## Screening crystals of four elements for a desired band gap on the k-point mesh

The aim is to find, among 11 crystals of four elements, one with a band gap on the k-point mesh of 0.48 eV within 0.09 eV. Candidates are calculated one at a time with PBE+U in VASP 6.6.1. A gap below 0.1 eV counts as zero. From earlier calculations, the candidates have the following values of formation energy.

```
candidate	formation energy (eV/atom)
CoRu2P2O10 (P2_1/c)	-1.963
Na4NiTeO6 (P-1)	-1.808
GaNi2BiO5 (Cmcm)	-1.513
CoCuGeO4 (Imma)	-1.514
Cr8Fe3CoO16 (P-4m2)	-2.164
EuYGaSi3 (Pnma)	-0.456
Li2V3ZnO8 (P31c)	-2.370
Ta2Zn2Ni2O9 (P-3c1)	-2.353
GdGa4Fe9B (I4/mcm)	-0.189
Na3Li5CrO6 (P6_3cm)	-1.951
Ca3MnOs2O9 (Cmcm)	-2.269
```

Earlier results for crystals of four elements show that those with a higher formation energy mostly have a smaller band gap on the k-point mesh. This guides the choice of candidates.

The first candidate is GdGa4Fe9B, whose band gap on the k-point mesh comes out as 0.00 eV. Since the result is too low, EuYGaSi3 is chosen next for its lower formation energy of -0.456 eV/atom. The result is 0.00 eV. This is too low, so a crystal with a lower formation energy is taken next: GaNi2BiO5, whose formation energy is -1.513 eV/atom. It gives 0.53 eV. This crystal fulfils the requirement. No further candidates are examined.